What share of Sb replaced by As brings the density of GaAlSb2 (Cm) to 4.47 g/cm³? We accept anything within 0.02 g/cm³ and find it with SevenNet-0+D3(BJ) calculations in SevenNet. The list of possible settings is short: 0, 25, 50, 75 and 100 %. Nothing outside that list can be run.

At 0 %, our first calculation comes out at 4.86 g/cm³. Since the first run sat at one end of the range and its value was already too high, there is only one direction left to go. So we move to 50 %, which gives 4.76 g/cm³.

Closer, but not there yet. Going further, to 75 %, gives 4.65 g/cm³. We moved in the right direction but fell short. The next run is further on, at 100 %, and gives 4.48 g/cm³. That is within the tolerance, and the search stops after four runs.